Tuning TiW4 (Fmmm) to a set strain normal to the plane through the biaxial strain in the (001) plane

The strain normal to the plane of TiW4 (Fmmm) depends on the biaxial strain in the (001) plane. Which biaxial strain in the (001) plane gives 1.4 %, within 0.1 %? PBE calculations in SIESTA 5.4.2 are used to find out. Runs are available only at -1.6, -0.8, +0.8 and +1.6 %.

The search starts at +0.8 %. The result is -0.7 %. Current value: too low. It is known that a crystal that is stretched in a plane usually gets thinner across it. That points to -1.6 %, which gives 1.4 %. That is close enough to 1.4 %. Search done after two runs.